The aim here is to find the biaxial strain in the (010) plane at which VW3 (Cmmm) has a volume per atom of 15.578 Å³, within 0.030 Å³. The volume per atom was calculated with r2SCAN+SOC in the unnamed code. Only the settings 0, +0.8, +1.6 and +2.4 % are accessible in these calculations.

Starting at 0 %, we obtain 15.274 Å³. At this point the value is too low. It is known that stretching a crystal usually gives it more volume. Following this, we chose +1.6 %, which gives 15.528 Å³. The last step helped but was not large enough. A run further on, at +2.4 %, gives 15.660 Å³. No available setting meets the tolerance. The results for +1.6 % and +2.4 %, which are neighbours, bracket the target of 15.578 Å³, and of the two, +1.6 % comes closest with 15.528 Å³. Linear interpolation puts the target at about +1.90 %.